For SiC (wurtzite), I searched for the biaxial strain in the (0001) plane that brings the volume per atom to 10.658 Å³ ± 0.030 Å³. All runs used PBE in ABINIT. Calculations can be carried out at 0, +1, +2 and +3 % and at no other setting.

Starting point: +2 %, result 10.857 Å³. The last value was too high. Because stretching a crystal usually gives it more volume, I chose +1 % for the next run, and it gave 10.664 Å³. The result lies within the tolerance of the target, so no further runs are needed.